The thickness of a film with (10-10) faces needed for a given density of states near the Fermi level of ScNbInC (P6_3mc)

The aim is a density of states near the Fermi level of 0.63 states/eV per atom for ScNbInC (P6_3mc), within 0.01 states/eV per atom, by changing the thickness of a film with (10-10) faces. Each setting was calculated with PBE, using Quantum ESPRESSO. Keep in mind that we can only run the calculations at 5.6, 8.4, 11.3 and 14.1 Å, so the answer has to be one of those settings.

Starting at 14.1 Å, the value is 0.59 states/eV per atom.
Starting at an extreme setting has a useful consequence here: the value was too low, so every remaining candidate lies on the same side. The next run used 8.4 Å and returned 0.77 states/eV per atom.
With the target somewhere between 8.4 Å and 14.1 Å, the obvious next setting is 11.3 Å. The result is 0.63 states/eV per atom.
This is close enough to the target of 0.63 states/eV per atom, and the search ends after three runs.

If it helps, this table lists each run from the first to the last.

| thickness (Å) | DOS within 0.2 eV of the Fermi level (states/eV per atom) |
|---|---|
| 14.1 | 0.59 |
| 8.4 | 0.77 |
| 11.3 | 0.63 |